### Selecting among crystals of space group I4/mmm by minimum optical phonon frequency

This search covers 14 crystals of space group I4/mmm. The goal is a minimum optical phonon frequency of 75.8 cm⁻¹ within 4.0 cm⁻¹, and candidates are calculated one after another using EAM in LAMMPS. The candidates and their known mean atomic mass are listed below.

| candidate | mean atomic mass (u) |
|---|---|
| Ta8Pd | 172.7 |
| FeCo4 | 58.3 |
| Fe12PdPt3 | 85.1 |
| CuPd2 | 92.1 |
| CoCu2 | 62.0 |
| Fe4Ni | 56.4 |
| CuAg3 | 96.8 |
| Pd2Pt | 136.0 |
| Fe4Pt | 83.7 |
| CoNi2Pd | 70.7 |
| Fe4Pd | 66.0 |
| CuPd3 | 95.7 |
| Fe2PdPt5 | 149.2 |
| Fe2CoNi2 | 57.6 |

Among crystals of space group I4/mmm, a higher mean atomic mass has mostly gone with a lower minimum optical phonon frequency in earlier results, and this guides which candidate to try next.

Starting with Fe4Ni, we obtain 187.3 cm⁻¹. That is above the target, so the next candidate should have a higher mean atomic mass: Ta8Pd, whose mean atomic mass is 172.7 u. It gives 63.6 cm⁻¹. The last two results, joined by a straight line, indicate a mean atomic mass of about 161.2 u. The next candidate is therefore Fe2PdPt5, whose mean atomic mass of 149.2 u is closest, and the calculation gives 65.0 cm⁻¹. Since the value is too low, the next choice is Pd2Pt, whose mean atomic mass of 136.0 u is lower. It yields 102.4 cm⁻¹. Result of the search: no match. The values computed so far, read against the search rule, place the required mean atomic mass between 136.0 u and 149.2 u. None of the candidates we have not yet tried lies in that range. The value for Fe2PdPt5, 65.0 cm⁻¹, was the closest.